**Selection of a crystal with a target bulk modulus from crystals that contain aluminium**

This section describes a search among 10 crystals that contain aluminium for a bulk modulus of 166.1 GPa, with a tolerance of 5.0 GPa. Calculations are performed with PBEsol in the unnamed plane-wave code, one candidate at a time. Earlier calculations provide the volume per atom for each candidate. These values are collected below.

<table>
<tr><th>candidate</th><th>volume per atom (Å³)</th></tr>
<tr><td>AlCdBiTe (R3m)</td><td>32.950</td></tr>
<tr><td>AlGaIn3As5 (Cm)</td><td>25.850</td></tr>
<tr><td>AlGa2In3Sb6 (C222)</td><td>31.620</td></tr>
<tr><td>Al2CuAgTe4 (I-42m)</td><td>28.293</td></tr>
<tr><td>Al4Rh3Ru (Im-3m)</td><td>13.095</td></tr>
<tr><td>Al5CuRuW (P4/mmm)</td><td>14.016</td></tr>
<tr><td>Al2GaInSb4 (Pmm2)</td><td>30.250</td></tr>
<tr><td>Al2CuAg (P-6m2)</td><td>14.748</td></tr>
<tr><td>Al4SbAs3 (P-43m)</td><td>24.341</td></tr>
<tr><td>LaAlGa (P-6m2)</td><td>23.779</td></tr>
</table>

The choice of candidates is guided by earlier results for crystals that contain aluminium, in which a larger volume per atom mostly goes with a lower bulk modulus.

For AlCdBiTe, the first candidate, the calculated bulk modulus is 41.8 GPa.

A smaller volume per atom is sought in the next candidate because the last result lies below the target. This leads to Al2CuAg, with 14.748 Å³, which gives 114.6 GPa.

The last result falls short of the target. A candidate with a smaller volume per atom is therefore calculated: Al4Rh3Ru (13.095 Å³), which yields 216.0 GPa.

From the last two results, a linear estimate points to a volume per atom of roughly 13.908 Å³. Among those left, Al5CuRuW is closest with 14.016 Å³. It returns 163.7 GPa.

The target is thereby met within the tolerance, and this crystal is taken as the one looked for.